At what pressure is the density of W2MoS9 (Cmmm) equal to 3.865 g/cm³, within 0.005 g/cm³? r2SCAN calculations in VASP 6.6.1 give the answer. Calculations can be done at 0, 0.5, 1 and 2 GPa and at no other setting.

The first run, at 0 GPa, gives 3.768 g/cm³. The value so far is too low. Since pressure raises the density, the next setting is 1 GPa. It gives 3.817 g/cm³. By a straight line through the last two points, the target lies at about 1.98 GPa. 2 GPa is the nearest setting and gives 3.865 g/cm³. This is within the tolerance of the target, so the search ends.